A prescribed band gap for Ga8Te2Se5S (P3m1) and the strain along [11-20] under uniaxial stress required to reach it

The strain along [11-20] under uniaxial stress at which the band gap of Ga8Te2Se5S (P3m1) attains 0.79 eV, to within 0.01 eV, is to be determined. For this purpose, calculations are carried out with GLLB-SC using GPAW. Prior to these calculations, the structures had been relaxed with PBE+D3(BJ). The settings open to calculation are restricted to -1.5, -1, -0.5 and 0 %.

At -1.5 %, the first run yields 0.65 eV.

A value that is too low was obtained in the first run, which used the end point of the range of settings. The remaining settings all lie on one side of it, and -1 % is taken next. It gives 0.70 eV.

A straight line through the last two runs reaches the target at about -0.10 %. The nearest available setting is 0 %, which gives 0.79 eV.

With this result the target of 0.79 eV is reached within the tolerance, and the search is ended.